**Finding a prescribed density within crystals of two elements**

Using PBEsol+D3 in VASP, we calculate the density of one candidate after another from 10 crystals of two elements until one comes within 0.200 g/cm³ of 3.958 g/cm³. As a guide, the table below shows the mean atomic mass of each candidate, known beforehand.

```
candidate            mean atomic mass (u)
ZnS (wurtzite)                       48.7
MoTe2 (P6_3/mmc)                    117.0
Cu2O (Pn-3m)                         47.7
MgB2 (cubic Laves)                   15.3
CaNi2 (cubic Laves)                  52.5
NbC (rock salt)                      52.5
ZnS (P6_3mc)                         48.7
Sc2C (antifluorite)                  34.0
GaP (wurtzite)                       50.3
TiSi2 (Fddd)                         34.7
```

Since earlier results for crystals of two elements show the density mostly to be higher when the mean atomic mass is higher, the candidates are chosen with this in mind.

For the first candidate, CaNi2, the density comes out at 6.168 g/cm³. Since the value exceeds the target, the next candidate should have a lower mean atomic mass. This is Sc2C, at 34.0 u, which yields 3.951 g/cm³. This is the crystal that was sought, so the search stops after two runs.